# Which of the crystals that contain selenium has the wanted maximum zone-centre phonon frequency without LO shift

We search 15 crystals that contain selenium for a maximum zone-centre phonon frequency without LO shift of 319 cm⁻¹, within 9 cm⁻¹, calculating one candidate at a time with MACE-MPA-0+D3(BJ) in MACE.

The table lists the volume per atom of every candidate, taken from earlier calculations.

| candidate | volume per atom (Å³) |
|---|---|
| LiAsSe2 (Cm) | 20.579 |
| Sn3Se4S2 (P3m1) | 24.617 |
| Bi2Sb2Te5Se (R3m) | 31.832 |
| HfPtSe4 (P2/m) | 22.722 |
| WMoSe2S2 (Pm) | 18.905 |
| In2SeS (R3m) | 28.723 |
| NaTlSe2 (R-3m) | 24.644 |
| SrCa2Se3 (P-3m1) | 27.018 |
| Ga2SeS (P-3m1) | 23.532 |
| Cd3Hg3Se5S (P3m1) | 28.685 |
| BiSbTe2Se (Pm) | 31.137 |
| HfTiSe4 (I4_1/amd) | 25.833 |
| LuAgSeO (I4_1md) | 18.099 |
| Hf3Se5S (P31m) | 23.432 |
| Zr5SeS9 (P3m1) | 22.352 |

For crystals that contain selenium, previous calculations show a trend: as the volume per atom rises, the maximum zone-centre phonon frequency without LO shift mostly falls. A larger volume per atom therefore suggests a lower maximum zone-centre phonon frequency without LO shift. For Sn3Se4S2, calculated first, the result is 305 cm⁻¹. To raise the result, we choose Ga2SeS, whose volume per atom of 23.532 Å³ is smaller. The calculation gives 323 cm⁻¹. Its value matches the target of 319 cm⁻¹ within the tolerance, so this is the crystal the search looked for.